We want to find the biaxial strain in the (100) plane at which Ge3Sn (P-4m2) has a minimum optical phonon frequency of 44.92 cm⁻¹, give or take 0.50 cm⁻¹. To get there we run GFN1-xTB calculations in tblite 0.8.0. The list of possible settings is short: -1, 0, +1 and +2 %. Nothing outside that list can be run.

A first run at 0 % gives 48.66 cm⁻¹. The value is above the target, and one point doesn't show us the direction. A second run at -1 % gives 45.23 cm⁻¹. That falls within the tolerance, so we are done.